**Which of the crystals that contain palladium has the wanted mean nearest-neighbour distance**

The question is this. Which of 13 crystals that contain palladium has a mean nearest-neighbour distance of 2.65 Å, within 0.01 Å? The mean nearest-neighbour distance is calculated for one candidate at a time, with PBEsol in VASP.

The mean atomic mass requires no new calculation. The table shows it for every candidate.

| candidate | structure | mean atomic mass (u) |
|---|---|---|
| NiPd2IrGe4 | Pm | 94 |
| Zn2PdPtO4 | R-3m | 62 |
| NiPd5Ge3 | Amm2 | 90 |
| FePd3 | C2/m | 94 |
| MnNi9PdPt | P4mm | 74 |
| Co2Pd | I4/mmm | 75 |
| NaLiPd6 | C2/m | 84 |
| ZnAlPdPt5 | I2_12_12_1 | 147 |
| Al6Ni5Pd | C2/m | 47 |
| MnFePdPt | Pmmm | 103 |
| CuPd2Sn | P-6m2 | 99 |
| AgAu2PdPt2 | Amm2 | 166 |
| NiPdGe | P4/nmm | 79 |

For crystals that contain palladium, earlier results indicate that the mean atomic mass and the mean nearest-neighbour distance tend to rise together. This informs which candidate to try. The search starts with CuPd2Sn, which gives 2.60 Å. The result lies below the target. We therefore turn to a crystal with a higher mean atomic mass: MnFePdPt, at 103 u. Its value is 2.65 Å. This is the crystal we were looking for.